**Finding the pressure that gives CoSi2 (fluorite) a chosen density**

At which pressure does the density of CoSi2 (fluorite) reach 5.24 g/cm³, within 0.01 g/cm³? Calculations with PET-OMat-S in UPET 0.3.1 answer this. For this question the available settings are 0, 3, 6 and 12 GPa. No other values can be computed.

At 3 GPa, the first run yields 5.04 g/cm³.

Here the value is too low, and pressure raises the density. This points to 12 GPa as the next setting, which yields 5.24 g/cm³.

This is close enough to the target to fall within the tolerance, and the search finishes with two runs.